The task: among 11 crystals that contain copper, find one with a formation energy of -0.920 eV/atom, give or take 0.040 eV/atom. Each candidate is calculated separately with PBE, using SIESTA.

The table below gives the mean atomic mass of each candidate, which is known beforehand.

| candidate | mean atomic mass (u) |
|---|---|
| ZnCuO2 (P-4m2) | 40.23 |
| Cu2O (Pn-3m) | 47.70 |
| CuAg3I4 (R-3m) | 111.84 |
| TaCu3S4 (P-43m) | 62.48 |
| In4CuPd (I422) | 104.87 |
| Cu3SbP (Pmm2) | 68.67 |
| InCuSn (P3m1) | 99.03 |
| CuS (P6_3mc) | 47.80 |
| CdCuO2 (P-4m2) | 51.99 |
| ScCuP2 (P4/nmm) | 42.61 |
| Co2Cu (I4/mcm) | 60.47 |

Among crystals that contain copper, a higher mean atomic mass has mostly gone with a higher formation energy in earlier results, which tells us where to look.

Starting with CuS, we get -0.122 eV/atom. Too high a result points to a lower mean atomic mass, and ZnCuO2, at 40.23 u, is calculated next, yielding -0.910 eV/atom. This crystal meets the target, and we have found it after two runs.